Which of 12 films that contain oxygen has an electron affinity of 2.299 eV, within 0.100 eV? The electron affinity is calculated for one candidate at a time, with RPBE in GPAW 26.7.0. The calculations used structures relaxed beforehand with PBEsol.

For each candidate, the band gap was calculated earlier. These values appear below.

| candidate | crystal structure | film | band gap (eV) |
|---|---|---|---|
| AlInCu2O4(010) | C2/m | 4.6 Å | 0.4 |
| TaNO(100) | C2/m | 6.2 Å | 2.3 |
| Al3InO6(100) | – | 12 Å, In at the surface | 3.2 |
| MgTa2O6(001) | P4_2/mnm | 18.4 Å | 2.8 |
| Al2O3(100) | – | 12 Å, Al at the surface | 4.5 |
| GeSnO4(100) | P-42_1m | 6.9 Å | 1.9 |
| SiO2(100) | Pna2_1 | 10.2 Å | 2.4 |
| Ti2SO3(001) | – | 9 Å, S at the surface | 1.9 |
| LiTaO3(11-20) | R3c | 5.1 Å | 3.8 |
| GeO2(001) | Pbcn | 9.6 Å | 2.4 |
| Zr3Se2O4(100) | – | 8 Å, Se at the surface | 1.9 |
| AgIO4(100) | I-42m | 10.4 Å | 0.6 |

The search was guided by earlier results for films that contain oxygen. In these, the electron affinity is mostly smaller where the band gap is larger.

First, Zr3Se2O4(100) is tried. It gives an electron affinity of 4.361 eV. The result is too high. The next crystal, Al2O3(100), has a larger band gap of 4.5 eV. It yields 2.245 eV. This is the crystal that was looked for. No further crystals were checked.